### Locating the biaxial strain in the (001) plane at which CaSn3Se2S2 (P4/mmm) attains a given strain normal to the plane

We seek the biaxial strain in the (001) plane at which the strain normal to the plane of CaSn3Se2S2 (P4/mmm) equals 0.220 % to within 0.050 %. The calculations use PBEsol as implemented in VASP 6.6.1. Runs are limited to -2, -1, +1 and +2 %, and no intermediate settings are available.

A first calculation is made at +1 % and gives -0.237 %.

Physically, a crystal that is stretched in a plane usually gets thinner across it. As the value so far is too low, the next run was made with -1 %, which yields 0.240 %.

The deviation from the target is now within the tolerance. In all, two runs were made.

Between the runs, the value 0.220 % itself would correspond to roughly -0.92 %.